The task is to find, among 15 crystals of space group P3m1 that contain sulfur, one with an elastic constant C12 of 27.1 GPa within 1.0 GPa. Each candidate is calculated in turn with MACE-MPA-0+D3(BJ) in MACE.

The volume per atom of each candidate is known from earlier calculations:

```
candidate   volume per atom (Å³)
Ga2SeS                     23.38
Be3Cd3Se5S                 21.84
PtSnS4                     20.61
WMo3TeS7                   18.44
GaTlSeS                    26.25
Al4Se3S                    23.70
Al2CS                      15.22
In2SeS                     28.77
Zn3Hg3Te5S                 30.35
Sn2Se3S                    24.96
Ga8Se5S3                   23.71
Ge2SeS3                    20.43
Zr5SeS9                    22.35
Al2SeS                     23.43
Hf2SeS3                    22.31
```

To choose the next candidate, use the trend seen earlier for crystals of space group P3m1 that contain sulfur: those with a larger volume per atom mostly have a lower elastic constant C12.

First comes Al4Se3S. Its elastic constant C12 is 35.0 GPa. That is too high, so a crystal with a larger volume per atom comes next: Sn2Se3S, with a volume per atom of 24.96 Å³. It gives 33.3 GPa. A straight line through the last two results puts the target at a volume per atom of about 29.56 Å³. Of the crystals left, In2SeS comes nearest (28.77 Å³) and gives 26.7 GPa. Match found. The search is complete after three runs.